The target is a volume per atom of 15.04 Å³ for BaSrHf2O6 (P4/mmm), within 0.03 Å³. The setting to vary is biaxial strain in the (110) plane. Each run uses RPBE in SIESTA. The settings at which a calculation may be performed are restricted to -1.6, -0.8, 0, +0.8 and +1.6 %.

The first result is 14.88 Å³. It comes from the run at 0 %.

So far the result was too low. It is known that stretching a crystal usually gives it more volume. That pointed to +1.6 % as the next setting. The run gave 15.20 Å³.

The last two runs give a straight line. That line hits the target at roughly +0.80 %. So the next run is at +0.8 %. It yields 15.02 Å³.

The value is close enough to the target. No further runs are needed.